## Shear strain ε_xy as a control of the shortest interatomic distance in Rh (fcc)

This section locates, by PBE calculations in the unnamed code, the shear strain ε_xy for which the shortest interatomic distance of Rh (fcc) equals 2.672 Å within 0.003 Å. Calculations are available only at 0, +0.29, +0.57, +0.86, +1.14, +1.43, +1.71 and +2 %.

We begin at +1.14 %, which gives 2.679 Å.

A single run leaves the direction open, and the value is above the target. We therefore calculate at +0.86 % as well and obtain 2.686 Å.

Drawing a straight line through the last two results gives about +1.42 % for the target. At +1.43 %, the nearest setting available, the result is 2.671 Å.

This value falls within the tolerance, and no further runs are needed.

In order of execution, the runs are as follows.

| strain (%) | shortest distance (Å) |
|---|---|
| 1.14 | 2.679 |
| 0.86 | 2.686 |
| 1.43 | 2.671 |